It is to be determined at which biaxial strain in the (001) plane a density of 9.097 g/cm³ ± 0.020 g/cm³ is obtained for ZrHfTiN3 (Imm2). PET-MAD-S 1.6 calculations are run in UPET 0.3.1 for this. Runs may be carried out at -1.6, -0.8, 0, +0.8 and +1.6 %, and at no other settings.

The first run is made at 0 %, and 8.899 g/cm³ is obtained. It is known that stretching a crystal usually lowers its density. With the current value too low, the search was therefore moved to -0.8 %, which gave 8.993 g/cm³. The last two runs are joined by a straight line, which meets the target at about -1.69 %. The nearest setting, -1.6 %, gives 9.086 g/cm³. This result is accepted, as it falls within the tolerance of the target. The search required three runs.